**A screen of crystals that contain selenium for a chosen density**

Which of 13 crystals that contain selenium has a density of 5.649 g/cm³, within 0.100 g/cm³? We calculate the density one candidate at a time with SCAN+rVV10 in VASP.

The candidates and their mean atomic mass, which is known in advance, are as follows.

| candidate | structure | mean atomic mass (u) |
|---|---|---|
| MgGaInSe4 | R3m | 75 |
| ZrTiSe3S3 | Pm | 59 |
| LiTaSe3 | R3c | 85 |
| MgZn3Se4 | P-4m2 | 67 |
| Pb2SeS | R-3m | 131 |
| Ge2SeS | R-3m | 64 |
| CdSe | zinc blende | 96 |
| Li2MgSiSe3S | Cm | 42 |
| GaBiSeO6 | P312 | 50 |
| Sn2SeS | R-3m | 87 |
| MgCd3Se2S2 | R3m | 73 |
| HgSe | wurtzite | 140 |
| Zn3HgSe4 | P-4m2 | 89 |

Among crystals that contain selenium, a higher mean atomic mass has mostly gone with a higher density in earlier results, which helps us decide what to try.

1. First up is MgCd3Se2S2. Its density is 4.660 g/cm³.
2. Too low. We move to CdSe, whose mean atomic mass is higher at 96 u, and get 5.596 g/cm³.

That lies close enough to 5.649 g/cm³, so this is the crystal the search was meant to find.